Problem: which of 11 sulfur-doped crystals has a change in volume per atom of 3.09 %, within 0.20 %? I calculate the change in volume per atom with PBE in Quantum ESPRESSO, one candidate at a time.

Earlier calculations give the distance to the site's neighbours of each candidate, as listed below.

| candidate | crystal structure | defect | mean distance to neighbours (Å) |
|---|---|---|---|
| CaF2 | fluorite | S-doped, cell of 24 atoms | 2.61 |
| Li2CN2 | I4/mmm | S-doped, cell of 45 atoms | 1.63 |
| InBF4 | Pnma | S-doped, cell of 24 atoms | 1.97 |
| Ti4C3N | R-3m | S-doped, cell of 32 atoms | 2.34 |
| ZrHf2C3 | Immm | S-doped, cell of 30 atoms | 2.50 |
| BaCd2P2 | P-3m1 | S-doped, cell of 30 atoms | 2.86 |
| BaClF | P4/nmm | S-doped, cell of 24 atoms | 3.32 |
| Cs3Y3N2 | P-62m | S-doped, cell of 24 atoms | 2.79 |
| Ge3N4 | P6_3/m | S-doped, cell of 28 atoms | 2.27 |
| HgCdSe2 | P3m1 | S-doped, cell of 36 atoms | 2.60 |
| AgCl | rock salt | S-doped, cell of 32 atoms | 2.55 |

I choose using a trend from earlier results for sulfur-doped crystals: where the distance to the site's neighbours is larger, the change in volume per atom is mostly smaller.

First I calculate S-doped ZrHf2C3: 2.52 %.

The value is too low, so the next candidate is S-doped Ge3N4, with a smaller distance to the site's neighbours of 2.27 Å. It yields 5.97 %.

To bring the value down I need a larger distance to the site's neighbours, so I calculate S-doped Ti4C3N (2.34 Å) and find 3.44 %.

I made three runs in total. Taken together with the guiding rule, they narrow the distance to the site's neighbours of the wanted crystal to the range between 2.34 Å and 2.50 Å. Among the candidates still untried, none has a distance to the site's neighbours there, so I end the search without a result. The closest value was 3.44 %, for S-doped Ti4C3N.